Consider 11 crystals that contain germanium. Using MS2 in VASP, we calculate the band gap candidate by candidate until one reaches 1.33 eV within 0.10 eV. We start from structures that had already been relaxed with PBE. For each candidate we already know the mean atomic mass, as shown in the following table.

| candidate | structure | mean atomic mass (u) |
|---|---|---|
| GeSnO3 | Amm2 | 47.87 |
| ScGeSbTe2Se2 | I-4m2 | 93.21 |
| ZrTiTa2Si3Ge | Pm | 82.23 |
| Ge2SeS | R-3m | 64.07 |
| TiGeO4 | F-43m | 30.75 |
| Pd2Ru2Si3Ge | Pm | 71.48 |
| GeSnO4 | F-43m | 42.56 |
| HfTiGe2O8 | I-4m2 | 41.63 |
| ZrGeO4 | Pmn2_1 | 37.98 |
| SiGe2SnO8 | P-1 | 35.00 |
| Ni3Cu2AgGe2 | Pmm2 | 69.54 |

For crystals that contain germanium, earlier results indicate that mean atomic mass and band gap mostly run against each other. A higher mean atomic mass tends to mean a smaller value of band gap, and we let this steer the search. First we calculate Ge2SeS and obtain a band gap of 0.00 eV. We are below the target and therefore move to a lower mean atomic mass. For GeSnO3, at 47.87 u, we find 1.32 eV. With this result the search ends, since the crystal matches the target of 1.33 eV.